At which pressure does LiI (rock salt) attain a minimum direct gap of 4.441 eV within 0.020 eV? I address this question with PBEsol in VASP. For this question I was limited to 0, 0.5, 1 and 2 GPa.

I start at 0 GPa and obtain 4.360 eV. My first result, obtained at one limit of the settings, was below the target. With only one direction left to explore, I ran 1 GPa next and obtained 4.540 eV. A linear estimate from the last two points gives about 0.45 GPa. I therefore run at 0.5 GPa, the nearest available setting, and get 4.452 eV. This matches the target of 4.441 eV within the tolerance, so I stopped the search after three runs.

The runs are summarized below in the order in which they were made.

| pressure (GPa) | minimum direct gap (eV) |
|---|---|
| 0 | 4.360 |
| 1 | 4.540 |
| 0.5 | 4.452 |